Cd3TeSe2 (Cmc2_1): strain along [100] under uniaxial stress required for a given mean nearest-neighbour distance

For Cd3TeSe2 (Cmc2_1), the strain along [100] under uniaxial stress giving a mean nearest-neighbour distance of 2.6404 Å, to within 0.0010 Å, was sought through a series of calculations with bond-order in LAMMPS 22 Jul 2025. At no setting other than -3.6, -2.4, -1.2 and 0 % was a run possible.

A first calculation at 0 % yielded 2.6493 Å. It was known that stretching a crystal usually moves its atoms apart. As the value was too high, -2.4 % was chosen next, and it gave 2.6358 Å. A straight line through the last two runs reached the target at about -1.6 %. The nearest available setting, -1.2 %, gave 2.6433 Å. Neither -2.4 % nor -1.2 % gave a result within the tolerance, although the two settings were neighbours and their results enclosed the target of 2.6404 Å. Of the two, -1.2 % was closer, with 2.6433 Å. The target would have been reached at about -1.7 % on a straight line between them.

The table below gives every run described above, in the order of execution.

| strain (%) | mean nearest-neighbour distance (Å) |
|---|---|
| 0 | 2.6493 |
| -2.4 | 2.6358 |
| -1.2 | 2.6433 |